For Ge (diamond), the maximum zone-centre phonon frequency without LO shift is to be brought to 304 cm⁻¹, within 1 cm⁻¹, by varying the pressure. Calculations with PET-OMAD-S in UPET supply the values. No setting other than 0, 1.5, 3, 4.5 and 6 GPa is available for a run.

Run one is made at 0 GPa and gives 284 cm⁻¹. A value too low at the extreme setting leaves settings on one side only. Of these, 1.5 GPa comes next. Its result is 291 cm⁻¹.

A linear estimate from the last two results puts the target near 4.3 GPa. The closest setting available, 4.5 GPa, gives 304 cm⁻¹. The search ends here, after three runs. The result is within the tolerance.